## Which pressure brings MnNi (CsCl type) to the wanted maximum atomic spin moment?

We calculate the maximum atomic spin moment of MnNi (CsCl type) with revPBE in FLEUR MaX-R8.1 at several values of the pressure, and stop when it reaches 3.364 μB within 0.005 μB. A relaxation with PBEsol provides the crystal structures for these calculations. We restrict the search to 0, 4, 8 and 16 GPa, since the setup allows runs at these settings only.

We begin with a run at 0 GPa, which gives 3.396 μB. At the outermost setting the first run gives a value that is too high. The remaining candidates all lie on one side, and the next run, with 4 GPa, gives 3.364 μB. That meets the tolerance, and the search for 3.364 μB ends here.